# Tuning the mean nearest-neighbour distance of SnS (Cmc2_1) by share of S replaced by Se

For SnS (Cmc2_1), the share of S replaced by Se is sought that gives a mean nearest-neighbour distance of 2.654 Å to within 0.007 Å. Each setting is evaluated with rev-vdW-DF2 in VASP. Calculations are available only at 0, 25, 62.5, 87.5 and 100 %, so the question can be answered only for these settings.

At 100 %, the initial calculation yields 2.754 Å.

Because the opening run at the extreme end of the range already produced a value above the target, the search could move in one direction only. At 87.5 % the result was 2.737 Å.

From a straight line through the latest two points, the target is expected at about 26 %. The next run therefore uses 25 %, the closest available setting, and yields 2.653 Å.

Since the target of 2.654 Å is met within the tolerance, the search stops here.